# Minimum direct gap among crystals of four elements

Which of 8 crystals of four elements has a minimum direct gap of 0.774 eV, within 0.100 eV? The minimum direct gap is calculated with HSE12s in VASP 6.6.1, one candidate at a time. All structures come from an earlier relaxation with r2SCAN. The following table gives the mean atomic mass, known in advance, for all candidates:

<table>
<tr><th>candidate</th><th>structure</th><th>mean atomic mass (u)</th></tr>
<tr><td>GaInAsN</td><td>Pmc2_1</td><td>68.37</td></tr>
<tr><td>AlGaIn2N4</td><td>P3m1</td><td>47.80</td></tr>
<tr><td>Y2AlGaN4</td><td>P3m1</td><td>41.32</td></tr>
<tr><td>La2AlInO6</td><td>R-3</td><td>51.56</td></tr>
<tr><td>Ba2TiSnS6</td><td>P4mm</td><td>63.36</td></tr>
<tr><td>Al2AgAuO4</td><td>P-6m2</td><td>52.85</td></tr>
<tr><td>AlGaSbAs</td><td>R3m</td><td>73.35</td></tr>
<tr><td>Ge5SnTeSe5</td><td>P3m1</td><td>83.69</td></tr>
</table>

Earlier work on crystals of four elements links mean atomic mass to minimum direct gap. A higher mean atomic mass mostly comes with a smaller minimum direct gap. The choice of candidates follows this.

AlGaIn2N4 is calculated first and gives 1.666 eV. The result is above the target, so we pick a crystal with a higher mean atomic mass. This is La2AlInO6, with 51.56 u. It yields 6.336 eV. With La2AlInO6, the value went the wrong way. The mean atomic mass alone does not decide the outcome. We go on. Since the result is too high, the next choice is Ge5SnTeSe5, with a higher mean atomic mass of 83.69 u. The calculation gives 0.723 eV. This crystal is the one we were looking for. The search ends after three runs.